**On the thickness of a film with (110) faces at which ZnSe (zinc blende) attains a set electron affinity**

The thickness of a film with (110) faces is to be found at which ZnSe (zinc blende) has an electron affinity of 3.56 eV, within 0.01 eV. Calculations are done with r2SCAN in VASP 6.6.1. Calculations are possible at 6, 8, 10 and 12 Å and at no other setting.

At 10 Å, the first result is 3.63 eV.

The value is too high, and the direction to go is not yet clear. A second run at 6 Å gives 3.49 eV.

A run at 8 Å follows, between 6 Å and 10 Å, whose results enclose the target. It gives 3.56 eV.

This result lies within the tolerance, so no further runs are needed. Total: three runs.